Among crystals of space group P6_3/mmc, a crystal with the wanted longitudinal speed of sound

One candidate at a time, PET-MAD-S 1.6 calculations in UPET give the longitudinal speed of sound of 11 crystals of space group P6_3/mmc, with the aim of reaching 6.571 km/s within 0.100 km/s. For each candidate, the mean nearest-neighbour distance is already known from earlier calculations and is given below.

\begin{tabular}{lr}
\hline
candidate & mean nearest-neighbour distance (Å) \\
\hline
WMo2N3 & 2.17 \\
Ta2CS & 2.30 \\
TiAlMo2C2 & 2.24 \\
BeInAs & 2.58 \\
BaIn2P2 & 2.77 \\
CuScO2 & 1.90 \\
YMgAg & 2.96 \\
AlW3C2 & 2.23 \\
Zr2SN2 & 2.28 \\
Hf4SiC3 & 2.33 \\
NbMo2N3 & 2.19 \\
\hline
\end{tabular}

Since earlier results for crystals of space group P6_3/mmc show that those with a larger mean nearest-neighbour distance mostly have a lower longitudinal speed of sound, the mean nearest-neighbour distance of each candidate offered a guide to where its longitudinal speed of sound would lie.

Starting with NbMo2N3, the calculation gives 7.845 km/s.

The result is too high. Turning to a larger mean nearest-neighbour distance, the next candidate is Hf4SiC3 (2.33 Å), which gives 5.489 km/s.

The last two results, joined by a straight line, point to a mean nearest-neighbour distance of about 2.27 Å. Running Zr2SN2 (2.28 Å), the nearest remaining, gives 6.531 km/s.

This matches the target of 6.571 km/s, so the search stops with this crystal.